For TiSi2O6 (C2), we look for the biaxial strain in the (001) plane at which the in-plane stress equals 0.5 GPa within a tolerance of 0.1 GPa. The answer is found by running PET-MAD-S 1.6+D3(BJ) calculations in UPET 0.3.1 at several settings. Runs can be carried out at -1.6, -0.8, +0.8 and +1.6 % and at no other settings.

The initial run is made at -0.8 % and gives -0.5 GPa.

The result up to here was too low. Given that more stretching needs more tensile stress, the appropriate next setting was +0.8 %, and it gave 0.5 GPa. That result lies close enough to the target of 0.5 GPa, and no further runs were needed.